### Locating a desired band gap among crystals that contain magnesium

To find a crystal among 15 crystals that contain magnesium with a band gap of 2.29 eV to within 0.20 eV, sequential PBEsol calculations were carried out in Quantum ESPRESSO 7.5.

The formation energy of each candidate, known from earlier calculations, is listed below.

```json
[
  {"candidate": "MgZn2Se3", "structure": "P3m1", "formation energy (eV/atom)": -0.830},
  {"candidate": "Mg5HgTe3S3", "structure": "P3m1", "formation energy (eV/atom)": -0.866},
  {"candidate": "MgAl2O4", "structure": "Imma", "formation energy (eV/atom)": -3.008},
  {"candidate": "CaMgSi2O6", "structure": "R-3", "formation energy (eV/atom)": -2.895},
  {"candidate": "MgZnGe2O6", "structure": "C2/c", "formation energy (eV/atom)": -1.921},
  {"candidate": "Mg2Zn5CdO8", "structure": "P1", "formation energy (eV/atom)": -1.705},
  {"candidate": "Mg3ZnS4", "structure": "Cmmm", "formation energy (eV/atom)": -1.250},
  {"candidate": "MgCu3O4", "structure": "P3m1", "formation energy (eV/atom)": -0.973},
  {"candidate": "MgAg2", "structure": "Cmcm", "formation energy (eV/atom)": -0.189},
  {"candidate": "Mg5Se4S", "structure": "Immm", "formation energy (eV/atom)": -1.301},
  {"candidate": "Li2MgPb", "structure": "P6_3/mmc", "formation energy (eV/atom)": -0.249},
  {"candidate": "MgRh6P4", "structure": "P-6m2", "formation energy (eV/atom)": -0.816},
  {"candidate": "Mg2SiO4", "structure": "P-3m1", "formation energy (eV/atom)": -2.849},
  {"candidate": "CaMgTi2O6", "structure": "Imm2", "formation energy (eV/atom)": -3.096},
  {"candidate": "MgZn8CdSe10", "structure": "Pm", "formation energy (eV/atom)": -0.694}
]
```

The selection relied on a trend observed earlier for crystals that contain magnesium: where the formation energy was higher, the band gap was mostly smaller. The search started with Mg2SiO4 and obtained 4.70 eV. As the result was too high, Mg5Se4S followed, with a higher formation energy of -1.301 eV/atom. It gave 1.78 eV. From a straight line through the two latest results, the target was expected near a formation energy of -1.571 eV/atom. We therefore calculated Mg2Zn5CdO8, with -1.705 eV/atom, and obtained 1.02 eV. With Mg2Zn5CdO8, the result moved in the wrong direction, which indicated that the formation energy was not all that counted. Further candidates were calculated. Since the value fell short of the target, the next candidate was chosen with a lower formation energy. The calculation for MgZnGe2O6 (-1.921 eV/atom) yielded 2.43 eV. The result met the target of 2.29 eV within the tolerance, and this crystal was taken as the one sought.